## Which of the crystals of three elements has the desired effective hole mass?

Which of 8 crystals of three elements has an effective hole mass of 1.658 mₑ, within 0.060 mₑ? The effective hole mass is calculated with PBE+D3(BJ) in PySCF 2.15.1, one candidate at a time.

For each candidate, the band gap is already known from previous calculations:

| candidate | structure | band gap (eV) |
|---|---|---|
| BiSb3S6 | R3m | 0.31 |
| In6Se5S | Cm | 0.33 |
| LiHO | P4/nmm | 4.42 |
| AlGa5N6 | P-6m2 | 1.46 |
| GaInSe2 | P-3m1 | 0.42 |
| Sn4Se5S3 | Pm | 0.51 |
| Sn4Se3S5 | P3m1 | 0.81 |
| Bi3SbS6 | R-3m | 0.37 |

Earlier results for crystals of three elements show that those with a larger band gap mostly also have a larger effective hole mass, and this guides the choice among the candidates.

Beginning with In6Se5S, the effective hole mass is found to be 0.116 mₑ.

With the value below the target, LiHO is chosen for its larger band gap of 4.42 eV. Its result is 1.777 mₑ.

Too high, then. Moving to a smaller band gap leads to Sn4Se3S5 (0.81 eV), for which the calculation returns 0.677 mₑ.

The result falls short of the target, and the search turns to a larger band gap. The choice is AlGa5N6, at 1.46 eV, which yields 1.697 mₑ.

With this value close to 1.658 mₑ, the search has found its crystal after four runs.